The aim is to find, among 12 crystals that contain indium, a crystal whose elastic constant C12 is 140.35 GPa within 4.00 GPa. We calculate one candidate after another, using PET-MAD-S 1.6 in UPET. Earlier calculations provide the volume per atom of every candidate. We collect them in the following table.

| candidate | structure | volume per atom (Å³) |
|---|---|---|
| LuScInN3 | I4mm | 12.377 |
| GaIn6P7 | R3m | 24.935 |
| AlIn2Sb3 | I-4m2 | 33.037 |
| InAuSe2 | P3m1 | 28.083 |
| ZnAlInS4 | R3m | 20.434 |
| AlIn2As2P | I-4m2 | 25.578 |
| AlGa4InN6 | P3m1 | 11.871 |
| GaIn2AsP2 | P3m1 | 24.785 |
| In5As2P2N | R3m | 24.518 |
| In3P2N | P3m1 | 22.075 |
| GaInO3 | R3 | 11.521 |
| BaIn3 | Cu3Au type | 31.095 |

Among crystals that contain indium, a larger volume per atom has mostly gone together with a lower elastic constant C12 in earlier results. This helps us decide which candidate to try.

For the first candidate, GaIn6P7, the calculation gives 44.26 GPa.

The value is too low. AlGa4InN6 has a smaller volume per atom, namely 11.871 Å³, so it comes next, giving 122.27 GPa.

To bring the result up, we choose GaInO3, whose volume per atom is smaller at 11.521 Å³. The calculation gives 140.65 GPa.

So this is the crystal in question, and no further candidates need to be checked.